Locating, among crystals with the rutile structure, a crystal of given band gap

Among 8 crystals with the rutile structure, I looked for one with a band gap of 2.4 eV within 0.2 eV, calculating the band gap with HSE06@PBE in GPAW for one candidate at a time. I took the crystal structures from earlier relaxations performed with PBEsol. The table below gives the known mean atomic mass of every candidate.

```
candidate  mean atomic mass (u)
BeF2                       15.7
MgH2                        8.8
PbBr2                     122.3
CaF2                       26.0
MgCl2                      31.7
PbI2                      153.7
MgF2                       20.8
HgF2                       79.5
```

I chose candidates using a trend seen in earlier results for crystals with the rutile structure: those with a higher mean atomic mass mostly have a smaller band gap. The search opened with CaF2, which yielded 9.1 eV. The result lies above the target, which calls for a higher mean atomic mass. I took PbBr2, at 122.3 u, and its calculation gave 3.2 eV. The value exceeds the target. I therefore chose a candidate with a higher mean atomic mass, namely PbI2 (153.7 u), and obtained 2.5 eV. This crystal is therefore the one I was looking for.